Which of 9 crystals that contain aluminium has a minimum direct gap of 1.742 eV, within 0.070 eV? To find out, I calculated the minimum direct gap with G0W0@r2SCAN in VASP 6.6.1 for one candidate after another. I took the crystal structures as relaxed with HSE06 and did not relax them again.

For all candidates the mean atomic mass was known beforehand, as listed here.

```
candidate           mean atomic mass (u)
CaAl4As4Se (R3m)                      53
Al2BAs3 (Imm2)                        48
Al4Sb2AsP (Cm)                        57
AlInP2 (I-42d)                        51
BaTiAl2O6 (R32)                       34
Al2CuAsS2 (I-4m2)                     43
Al2CuAsSe2 (I-4m2)                    58
GaAlP2 (P3m1)                         40
Li3AlGa2O6 (Cm)                       24
```

For crystals that contain aluminium, the earlier data suggest a pattern: the mean atomic mass and the minimum direct gap mostly move in opposite directions. So when I needed a smaller minimum direct gap, I looked at candidates with a higher mean atomic mass.

First I calculated Al2BAs3 and got 1.838 eV. That is too high, so I moved to a crystal with a higher mean atomic mass: AlInP2, at 51 u. It gave 2.277 eV. The result for AlInP2 moved away from the target, against the rule of thumb, so the mean atomic mass is not all that counts here. I carried on with the search regardless. Since the result was too high, the next candidate needed a higher mean atomic mass. I chose Al2CuAsSe2, with 58 u, and got 1.537 eV. Following a straight line through the last two results leads to a mean atomic mass of about 56 u. I ran Al4Sb2AsP, the nearest remaining candidate at 57 u, and obtained 1.797 eV. With this result within the tolerance, the search is over after four runs, and this is the crystal I was after.